Candidates are taken from 10 crystals that contain silicon and calculated one by one with UPET at the PET-OMAD-S level, until one has a maximum zone-centre phonon frequency without LO shift within 7.0 cm⁻¹ of 378.0 cm⁻¹. Earlier calculations give the following mean nearest-neighbour distance for each candidate.

| candidate | structure | mean nearest-neighbour distance (Å) |
|---|---|---|
| NbPtSi2 | Pmmm | 2.66 |
| HfTiSi2Ge2 | F222 | 2.63 |
| MgSiSe3 | R-3 | 2.49 |
| ZrVPd2Si4 | Pmmm | 2.61 |
| PtWSi | Pnma | 2.39 |
| ZrMoSi4 | Cmme | 2.61 |
| Pt10Si2SnPb | Pmmm | 2.54 |
| Si7GeC8 | Pm | 1.89 |
| SiSnS4 | I-4 | 2.18 |
| SiGe2Pb | R3m | 2.48 |

Earlier results for crystals that contain silicon show that those with a larger mean nearest-neighbour distance mostly have a lower maximum zone-centre phonon frequency without LO shift. This guides the choice of candidates.

1. First calculated: ZrVPd2Si4, with a maximum zone-centre phonon frequency without LO shift of 344.2 cm⁻¹.
2. The value is too low. Pt10Si2SnPb, whose mean nearest-neighbour distance is smaller at 2.54 Å, is calculated next and gives 367.5 cm⁻¹.
3. A straight line through the last two results puts the target at a mean nearest-neighbour distance of about 2.51 Å. Of the candidates left, MgSiSe3 comes nearest, at 2.49 Å, and it gives 396.2 cm⁻¹.

Status: no match. Expected mean nearest-neighbour distance range, from the results so far and the search rule: 2.49 Å to 2.54 Å. Untried candidates in that range: none. Closest result: Pt10Si2SnPb, with 367.5 cm⁻¹.